**Dependence of the band gap of ZnGeO3 (R-3) on biaxial strain in the (11-20) plane**

The question was at which biaxial strain in the (11-20) plane the band gap of ZnGeO3 (R-3) comes to 2.407 eV, within 0.009 eV. We answered it with PBEsol calculations in Quantum ESPRESSO 7.5. No setting other than -2.25, -1.5, -0.75 and 0 % is accessible to the calculations.

The starting point was -1.5 %, which gave 2.477 eV. The result exceeded the target. A second run at 0 % was needed to see which way to move, and it gave 2.389 eV. With the target between the results at -1.5 % and 0 %, the next run was placed at -0.75 %. It yielded 2.435 eV. The search ends without a suitable setting. The neighbouring settings -0.75 % and 0 % bracket the target of 2.407 eV. Both results lie outside the tolerance. The nearer result is 2.389 eV, obtained at 0 %. Linear interpolation places the target at about -0.29 %.

The following table summarizes every run in the sequence in which it was carried out.

| strain (%) | band gap (eV) |
|---|---|
| -1.5 | 2.477 |
| 0 | 2.389 |
| -0.75 | 2.435 |